This search goes through 16 crystals that contain arsenic to find one with a transverse speed of sound of 3.30 km/s, within 0.06 km/s. The transverse speed of sound is calculated with LDA in CP2K, one candidate at a time.

From earlier calculations we already know the volume per atom of each candidate. The table lists them.

```
candidate	volume per atom (Å³)
Ga4AsP3 (P-43m)	20.307
Ga3SbAs2 (I-4m2)	24.014
Al3BAs2P2 (Pmm2)	18.750
Al3SbAs2 (I-4m2)	24.245
AlIn2AsP2 (I-4m2)	23.936
AlIn2As3 (P3m1)	25.773
Al3GaSb2As2 (Pm)	25.140
Al2InAsP2 (I-4m2)	22.295
B3SbAs2 (I-4m2)	14.594
LaAs (rock salt)	28.027
In3SbAs2 (I-4m2)	29.609
GaInAsN (R3m)	18.397
Al4SbAs3 (Cm)	23.748
Al3Ga3SbAs5 (P3m1)	23.195
Al2BiAs (P3m1)	26.343
AlAs (wurtzite)	22.318
```

Earlier results for crystals that contain arsenic show that those with a larger volume per atom mostly have a lower transverse speed of sound. We can use this to guide the choice.

1. First on the list is Al4SbAs3, which gives a transverse speed of sound of 3.16 km/s.
2. That falls short, so the next candidate is Al3Ga3SbAs5, with a smaller volume per atom of 23.195 Å³. Its result is 2.94 km/s.
3. Here Al3Ga3SbAs5 breaks the rule of thumb, since its result lies further from the target. This shows that volume per atom is not everything, so we keep searching. Because the result is too low, we choose Ga4AsP3, whose volume per atom of 20.307 Å³ is smaller. Its result is 3.43 km/s.
4. Using a straight line through the two latest results, the estimate is a volume per atom of about 21.073 Å³. Of the candidates left, Al2InAsP2 (22.295 Å³) is closest, and its result is 3.30 km/s.

That value is close enough to the target of 3.30 km/s, and this crystal is the one the search was after. It took four runs.